# Screening crystals that contain zirconium for a specified maximum zone-centre phonon frequency without LO shift

The question considered is which of 11 crystals that contain zirconium reaches a maximum zone-centre phonon frequency without LO shift of 835 cm⁻¹, with a tolerance of 9 cm⁻¹. The maximum zone-centre phonon frequency without LO shift is computed candidate by candidate, with SevenNet-l3i5+D3(BJ) in SevenNet 0.13.0.

Listed below is the mean atomic mass of each candidate, which is known beforehand.

| candidate | mean atomic mass (u) |
|---|---|
| Ba2ZrSnO6 (P4/mmm) | 58.06 |
| Zr6TiGeO16 (C2) | 38.49 |
| ZrSi2GeO8 (Imm2) | 29.00 |
| ZrTiZn2O6 (R3) | 36.58 |
| Zr2GeO6 (P-3m1) | 39.01 |
| ZrTiPb2O6 (Pmm2) | 64.95 |
| Ba2SrZr3O9 (P4/mmm) | 52.00 |
| ZrHf2S6 (C2/m) | 71.17 |
| Na2La2Zr3O10 (I4/mmm) | 44.56 |
| Ba2ZrPbO6 (P4/mmm) | 66.91 |
| BaCaZrTiO6 (F-43m) | 41.25 |

For crystals that contain zirconium, earlier results indicate that mean atomic mass and maximum zone-centre phonon frequency without LO shift mostly move in opposite directions. Candidates with a higher mean atomic mass are therefore expected to have a lower maximum zone-centre phonon frequency without LO shift.

1. The search starts with Ba2ZrPbO6, which gives 663 cm⁻¹.
2. Since the result is below target, Ba2SrZr3O9 is chosen for its lower mean atomic mass of 52.00 u. It gives 761 cm⁻¹.
3. On a straight line through the last two points, the target corresponds to a mean atomic mass of approximately 40.74 u. The nearest remaining crystal, BaCaZrTiO6 (41.25 u), gives 830 cm⁻¹.

This crystal is the one that was sought, and the search ends here.